**Determination of the biaxial strain in the (11-20) plane at which ZnSiN2 (R3m) attains a specified Poisson's ratio**

A value of the biaxial strain in the (11-20) plane is sought for which ZnSiN2 (R3m) has a Poisson's ratio of 0.2634, within 0.0040. The Poisson's ratio is calculated with PBEsol using Quantum ESPRESSO. Only the settings 0, +1.5, +3 and +4.5 % can be used for runs.

The first run, at 0 %, gives 0.2866. At the outermost setting used in the first run, the value came out too high, which leaves only the settings on one side. Of these, +1.5 % is taken next and gives 0.2656. Agreement with the target within the tolerance is reached, and the search is closed, two runs having been made.